Looking through films that contain sulfur for the target electron affinity

Task: among 11 films that contain sulfur, locate one whose electron affinity lies within 0.1 eV of 3.6 eV. Each candidate gets its own HSE06 calculation in the unnamed code. The structures come from an earlier relaxation with r2SCAN, a different method from the one used here. The table lists the band gap of every candidate, taken from earlier calculations.

```
candidate          crystal structure    film  band gap (eV)
BaTiAg2S4(010)                  I222  10.5 Å           1.75
HgGeS(11-20)                    P3m1   7.1 Å           1.53
Hg3TeS2(11-20)                  P3m1   6.6 Å           1.55
KYS2(11-20)                     R-3m  10.1 Å           3.04
Zn3Hg2SeS4(11-20)                R3m   5.9 Å           2.65
Ag2S3(010)                      Fdd2  12.3 Å           2.40
Cu2GeTeS2(100)                  Imm2   7.8 Å           1.16
CsCrS2(11-20)                   R-3m   7.3 Å           1.55
Cu2GeS3(010)                    Imm2  11.0 Å           0.75
CuSiAsS(11-20)                   R3m   7.5 Å           1.25
InBiS2(010)                   P2_1/m  11.1 Å           0.90
```

Earlier results for films that contain sulfur show that those with a larger band gap mostly have a smaller electron affinity. This guides the choice of candidates. We start with Cu2GeS3(010) and get 4.5 eV. Too high. We pick HgGeS(11-20) with a larger band gap of 1.53 eV and obtain 4.0 eV. From the last two results, a straight line places the target at a band gap of about 2.15 eV. Ag2S3(010), with 2.40 eV, lies closest and yields 3.5 eV. This crystal fits 3.6 eV, so the search closes after three runs.